## Target lattice parameter a for CaZn2As2 (P-3m1): search over pressure

Calculations with r2SCAN in GPAW 26.7.0 are used to determine the pressure at which the lattice parameter a of CaZn2As2 (P-3m1) equals 4.04 Å, within 0.01 Å. Calculations are available only at the following settings: 0, 2, 4 and 6 GPa.

At 0 GPa, the first run yields 4.15 Å. It is known that pressure usually shortens the lattice parameters. As the value was too high, the search moved to 4 GPa, and the result was 4.08 Å. A straight line through the last two runs reaches the target at about 6.3 GPa. The nearest available setting is 6 GPa, which gives 4.05 Å. This lies within the tolerance of the target value, and the search ends here.

The following table summarizes every run described in the text, in the sequence in which it was performed.

| pressure (GPa) | a (Å) |
|---|---|
| 0 | 4.15 |
| 4 | 4.08 |
| 6 | 4.05 |